At which biaxial strain in the (001) plane does the band gap of AlInAs2 (P-4m2) reach 1.31 eV, within 0.01 eV? Calculations with mBJ in VASP answer this. The geometries come from an earlier relaxation with PBE. The available settings are limited to 0, +1, +2 and +3 %.

The first run is at 0 % and gives 1.34 eV.

The first run used a setting at one end of the range. Its value was too high. Only settings on one side remain. The next run uses +1 %. It gives 1.31 eV. The result is close enough to the target. No further runs are needed.